# Matching a wanted defect formation energy among point defects in crystals that contain nitrogen

The question is which of 13 point defects in crystals that contain nitrogen has a defect formation energy of −1.8 eV, within 0.3 eV. The defect formation energy is calculated with PBE in VASP 6.6.1, for one candidate at a time. Below, the outward shift of the neighbours of each candidate is given. All values stem from earlier calculations.

| candidate | crystal structure | defect | mean outward shift of neighbours (Å) |
|---|---|---|---|
| WMoN2 | P-6m2 | Mo vacancy, +1% biaxial strain in the (0001) plane, cell of 35 atoms | 0.04 |
| YSc6AlN8 | C2/m | N vacancy (next to 1 Al, 4 Sc and 1 Y), cell of 31 atoms | 0.09 |
| Y9Sc2InN12 | C2/m | Sc-on-Y antisite (site 3 of 4), cell of 24 atoms | −0.06 |
| Ga3InN4 | Amm2 | In vacancy, −0.5% biaxial strain in the (010) plane, cell of 31 atoms | 0.05 |
| MoN | P6_3/mmc | Mo vacancy (site 1 of 2), −1% biaxial strain in the (0001) plane, cell of 31 atoms | 0.03 |
| Li2ZrN2 | P-3m1 | N vacancy, cell of 44 atoms | 0.10 |
| NbVN2 | Pmma | Nb-on-V antisite, cell of 32 atoms | 0.04 |
| BC2N | Pmm2 | B-on-C antisite (next to 2 C and 2 N), cell of 32 atoms | 0.05 |
| Al2GaInN4 | P222_1 | Al vacancy (site 2 of 2), cell of 31 atoms | 0.23 |
| HfTiN2 | Cm | Ti vacancy (site 1 of 3), cell of 23 atoms | 0.09 |
| GaAlN2 | P3m1 | Al-on-Ga antisite (site 1 of 3), cell of 48 atoms | −0.05 |
| Mg2SiGeN4 | Pc | Mg-on-Ge antisite, cell of 32 atoms | 0.15 |
| ZrHfCN | R3m | Zr-on-Hf antisite, cell of 28 atoms | 0.02 |

Earlier work on point defects in crystals that contain nitrogen gives a rule. A larger outward shift of the neighbours mostly means a higher defect formation energy. The search follows this rule.

The search starts with the Nb-on-V antisite in NbVN2. It gives −0.2 eV.

This is too high. So the next candidate should have a smaller outward shift of the neighbours. It is the Mo vacancy in MoN, with an outward shift of the neighbours of 0.03 Å. It gives 0.9 eV.

The value for the Mo vacancy in MoN does not follow the rule of thumb. It moved away from the target. Other factors besides the outward shift of the neighbours matter. The search continues. Being too high, the result led to the choice of the Al-on-Ga antisite in GaAlN2, a crystal with a smaller outward shift of the neighbours of −0.05 Å, which yielded −1.9 eV.

So this crystal meets the target of −1.8 eV. The search stops.